### A survey of films that contain silver for a prescribed work function

To find a crystal with a work function of 5.39 eV, within 0.06 eV, among 12 films that contain silver, the candidates are calculated successively with PBEsol in the unnamed plane-wave code.

For each candidate, the mean nearest-neighbour distance has been determined in earlier calculations. These values are collected below.

| candidate | crystal structure | film | mean nearest-neighbour distance (Å) |
|---|---|---|---|
| BaMgAgGe2(100) | I-4m2 | 4.5 Å | 2.721 |
| CoAg(11-20) | WC type | 8.0 Å | 2.437 |
| ThAgPO(100) | P4/nmm | 9.9 Å | 2.414 |
| Li4Cd2CuAg(110) | – | 9 Å, Cu at the surface | 2.631 |
| CoAgO2(11-20) | R-3m | 4.3 Å | 1.880 |
| Ni2Ag3(100) | C2/m | 3.8 Å | 2.562 |
| Ni3Ag2Sn2(010) | Cm | 6.0 Å | 2.494 |
| ThAg2(11-20) | P6/mmm | 9.6 Å | 2.903 |
| Li4Cd2AgAu(110) | – | 9 Å, Au at the surface | 2.717 |
| AlAgO2(10-10) | R-3m | 6.7 Å | 1.903 |
| Li4Ag2PbBi(11-20) | R3m | 9.4 Å | 2.758 |
| Zn2Cu2AgPdPt2(110) | – | 9 Å, Pd at the surface | 2.590 |

Previous results for films that contain silver indicate that the work function is mostly smaller where the mean nearest-neighbour distance is larger. This relation informs the selection.

Li4Cd2CuAg(110) is calculated first and gives 3.71 eV. This result is too low, so a crystal with a smaller mean nearest-neighbour distance is taken next: AlAgO2(10-10), with a mean nearest-neighbour distance of 1.903 Å. It gives 5.42 eV. Accordingly, this is the crystal that was looked for, and no further candidates need be examined.